### Finding a target longitudinal speed of sound in crystals that contain scandium

The task is to find, among 11 crystals that contain scandium, a crystal with a longitudinal speed of sound of 6.84 km/s, give or take 0.20 km/s. We compute the candidates one by one with PBEsol in VASP. Earlier calculations give the volume per atom of each candidate. They are listed below.

| candidate | structure | volume per atom (Å³) |
|---|---|---|
| Sc3AlInN5 | Cm | 10.938 |
| ScPtSb | half-Heusler | 20.962 |
| Sr2ScTaO6 | Fm-3m | 13.177 |
| Sc2GaN3 | P-3m1 | 10.595 |
| ScAl2Ag3O6 | C2/m | 11.755 |
| ScIn3 | Cu3Au type | 22.119 |
| ScCuAs2 | P4/nmm | 16.403 |
| Sc2AlN3 | C2/c | 10.331 |
| Sc6In2CN | Fm-3m | 17.762 |
| Sc2GaCu3O6 | C2/m | 12.075 |
| YSc2Al3N6 | C2/m | 10.454 |

For crystals that contain scandium, those with a larger volume per atom mostly have a lower longitudinal speed of sound. We use this to choose the next candidate. We calculate ScPtSb first and get 4.63 km/s. That falls short. A smaller volume per atom should help, so we take ScCuAs2 with 16.403 Å³. It yields 5.25 km/s. Below target. Sr2ScTaO6 has a smaller volume per atom, 13.177 Å³, and gives 6.91 km/s. Sr2ScTaO6 gives 6.91 km/s, close enough to 6.84 km/s. Total: three runs.